## Screening crystals that contain silicon by electronic permittivity

Among 12 crystals that contain silicon, we search for an electronic permittivity of 6.12, with a tolerance of 0.10. The electronic permittivity is calculated for one candidate after another, with PBE in VASP. The crystal structures were relaxed with PBEsol before these calculations.

Earlier calculations give the band gap for each candidate. They are listed in the table below.

| candidate | band gap (eV) |
|---|---|
| SiGe4SnN8 (R3m) | 1.637 |
| GeSiC2 (P3m1) | 2.315 |
| Si3N4 (P6_3/m) | 4.309 |
| Ge2SiN4 (R3m) | 2.039 |
| Si3N4 (I-43d) | 4.106 |
| Si3SnC4 (P3m1) | 1.048 |
| MgSiN2 (I-42d) | 3.496 |
| MgSiN2 (R-3m) | 4.330 |
| Hf3Si3N8 (P-6) | 2.338 |
| Si2CN4 (P2_1/m) | 2.063 |
| MgSiN2 (Pna2_1) | 4.125 |
| SiSnC2 (P3m1) | 1.650 |

For crystals that contain silicon, earlier results show that the band gap and the electronic permittivity mostly move in opposite ways. So a larger band gap points to a lower electronic permittivity. I chose candidates with this in mind.

For Si3N4 (I-43d), the first candidate, we get 4.66.

The result is below the target. The next candidate should have a smaller band gap. We choose Hf3Si3N8, at 2.338 eV. It gives 5.48.

That value is too low. We move to a smaller band gap and take SiGe4SnN8, whose band gap is 1.637 eV. The result is 6.62.

Fitting a straight line to the last two results, we expect the target at a band gap of about 1.944 eV. The best match left is Ge2SiN4, with 2.039 eV. This gives 6.16.

The value is close enough to 6.12. This crystal is the answer.